Aim: find the biaxial strain in the (0001) plane at which Al2O3 (R-3c) has a strain normal to the plane of −0.90 %, within 0.09 %. Method: PBE, run in Quantum ESPRESSO 7.5. No setting other than -2, -1, +1 and +2 % can be run.

First run at +1 %: the result is −0.46 %. So far the result is too high. It is known that a crystal that is stretched in a plane usually gets thinner across it. The search therefore moves to +2 %, which gives −0.91 %.

This lies close enough to the target of −0.90 %, and the search stops after two runs. By interpolation, the setting for exactly −0.90 % is about +1.98 %.